Runs with PBE in GPAW determine at which pressure the minimum direct gap of AlGaSbAs (R3m) equals 0.42 eV, within 0.01 eV. For this question, the workflow performs runs at 0, 1, 2 and 3 GPa and at no intermediate setting.

We start at 0 GPa and obtain 0.27 eV.

An extreme setting gives the first value, and that value is too low. The search therefore continues on the one remaining side with 2 GPa, which returns 0.42 eV. That is within the tolerance, which ends the search after two runs.